Search among crystals that contain zinc for a given effective hole mass

Task: among 11 crystals that contain zinc, find one with an effective hole mass of 0.46 mₑ, within 0.03 mₑ. Method: r2SCAN. Program: the unnamed code. One candidate per run.

Table: band gap for each candidate, from earlier calculations.

| candidate | band gap (eV) |
|---|---|
| Zn2HgS3 (P1) | 1.168 |
| Li4Zn4As3P (P-43m) | 1.374 |
| Zn2AlAgSe4 (I-42m) | 1.661 |
| MgZnSn6O8 (P1) | 1.435 |
| Li2ZnGeTe2Se2 (P1) | 1.702 |
| Zn2GePbP4 (I-4) | 0.638 |
| Mg2Zn4Te3S3 (Cm) | 1.236 |
| Zn3TeS2 (P3m1) | 0.767 |
| ZrTiZn2O6 (C2/m) | 2.645 |
| Mg3Zn3N4 (P2/m) | 1.334 |
| Zn2HgTe3 (P1) | 0.501 |

Guide for the search: in earlier results for crystals that contain zinc, the effective hole mass is mostly larger where the band gap is larger. Mg2Zn4Te3S3 is calculated first. The effective hole mass is 0.37 mₑ. This is too low. The next choice is MgZnSn6O8, whose band gap is larger, at 1.435 eV. It gives 1.04 mₑ. A straight line through the last two results puts the target at a band gap of about 1.263 eV. Of the candidates left, Mg3Zn3N4 comes nearest with 1.334 eV, and it gives 0.44 mₑ. This is the crystal we were looking for. No further candidate is needed.